Which biaxial strain in the (001) plane brings the strain normal to the plane of ZrHf2CN2 (C2) to a set value?

You vary the biaxial strain in the (001) plane for ZrHf2CN2 (C2) until its strain normal to the plane comes to 1.523 % within 0.200 %. The calculations run in VASP 6.6.1 with PBE. Only the settings -2.4, -1.2, +1.2 and +2.4 % are available for runs.

The first run, at +1.2 %, gives −0.757 %. The current value is too low. From physics we know that a crystal that is stretched in a plane usually gets thinner across it, so −1.2 % is the sensible next choice. It yields 0.804 %. A straight line through the two latest points meets the target at roughly −2.3 %. At −2.4 %, the nearest setting, the result is 1.647 %. The value is within the tolerance, and the search ends after three runs.

For reference, the table below repeats each run from this section in the order in which it was performed.

| strain (%) | normal strain (%) |
|---|---|
| 1.2 | −0.757 |
| −1.2 | 0.804 |
| −2.4 | 1.647 |